### Looking through crystals that contain selenium for a given density

The goal is a density of 1.7 g/cm³, within 0.1 g/cm³, found among 11 crystals that contain selenium. The density of each candidate is calculated in turn with PBE in VASP.

The candidates and their known mean atomic mass are as follows.

```
candidate	structure	mean atomic mass (u)
GaBiSe4	I422	99.10
W2Se	P6/mmm	148.88
Zn3SeS2	P3m1	56.54
GaInSe	P6_3/mmc	87.84
Be4Se3	F-43m	38.99
Mg5Se	I4/mmm	33.42
Zn2BeSe3	I-4m2	62.78
ZrGa2Se2	P-3m1	77.72
Ti3Te2Se	P4mm	79.63
PdPt2Se3	P4/mmm	122.25
ZrPdSe4	I4/mmm	85.59
```

For crystals that contain selenium, the mean atomic mass and the density have mostly risen together in earlier results. So we pick candidates with that in mind. Candidate one is GaInSe, which gives 4.9 g/cm³. That is above the target. A crystal with a lower mean atomic mass should help, so Zn3SeS2 (56.54 u) is next, giving 4.4 g/cm³. The result is too high. We move to Mg5Se, whose mean atomic mass is lower at 33.42 u, and get 1.7 g/cm³. This is the crystal we were looking for, so the search stops here.